Target: minimum direct gap of Sr2ZrSnO6 (I4/m) equal to 6.086 eV, tolerance 0.030 eV. Variable: biaxial strain in the (110) plane. Method: HSE06. Program: VASP. The crystal structures were relaxed beforehand with PBEsol. Runs are available only at the following settings: -2, -1, 0, +1 and +2 %.

Run 1, at 0 %: 5.964 eV.

Result too low. To establish the direction, the next run is at −1 %: 6.095 eV. This is within the tolerance, and the search ends.